Si2Ge (Cm): finding the strain along [010] under uniaxial stress that gives the wanted volume per atom

We want the volume per atom of Si2Ge (Cm) to be 23.053 Å³, give or take 0.020 Å³. The setting we change is the strain along [010] under uniaxial stress. Each run is a PET-OMat-S calculation in UPET 0.3.1. Only a fixed set of settings can be run: -0.8, 0, +0.8 and +1.6 %.

Our first setting is +0.8 %. It gives 23.265 Å³. With the value too high, we look to what we know: stretching a crystal usually gives it more volume. This points to 0 %, which gives 23.153 Å³.

The linear estimate from the last two runs is about −0.71 %. The nearest setting is −0.8 %. There we get 23.040 Å³. Good, that is within the tolerance. No more runs are needed.